Density of ZnF2 (rutile) as a function of pressure

This entry determines the pressure at which ZnF2 (rutile) attains a density of 5.13 g/cm³, within a tolerance of 0.02 g/cm³. The calculations use AM05 and were run in Quantum ESPRESSO. Calculations can be performed only at the following settings: 0, 3, 6, 9 and 12 GPa.

Starting at 0 GPa, one obtains 4.87 g/cm³.

At this stage the result is too low. It is known that pressure raises the density, and the search therefore moves to 3 GPa, where the value is 5.01 g/cm³.

A linear estimate from the last two results places the target near 5.6 GPa. The run is therefore made at 6 GPa, the closest setting available, and yields 5.13 g/cm³.

This result agrees with the target of 5.13 g/cm³ within the tolerance, and the search ends after three runs.

A complete list of the runs, arranged in the order in which they were made, is given below.

```json
[
  {"pressure (GPa)": 0, "density (g/cm³)": 4.87},
  {"pressure (GPa)": 3, "density (g/cm³)": 5.01},
  {"pressure (GPa)": 6, "density (g/cm³)": 5.13}
]
```